The aim of this search is a density of 8.61 g/cm³ within 0.20 g/cm³ among 10 crystals of space group P3m1. The density of each candidate was calculated individually with LDA in SIESTA. Each candidate's mean atomic mass is known in advance, as shown in the table below.

```
candidate   mean atomic mass (u)
PtMoTeSe3                 109.26
GaAlP2                     39.66
SiPb3C2                   112.28
GaGe2BiSe5                 90.98
AlB2Sb2As                  61.17
MgCdHgTe3                 120.02
Al5InN6                    27.81
MgZnHgS3                   64.41
CuRh                       83.23
NbVC                       51.95
```

To choose among the candidates, I relied on earlier results for crystals of space group P3m1: in these, the density is mostly higher where the mean atomic mass is higher.

The density of AlB2Sb2As, the first candidate, is 5.23 g/cm³. Because this is too low, I picked PtMoTeSe3 next, with a higher mean atomic mass (109.26 u). The calculation yields 8.57 g/cm³. The search therefore ends here, with this crystal as the one sought.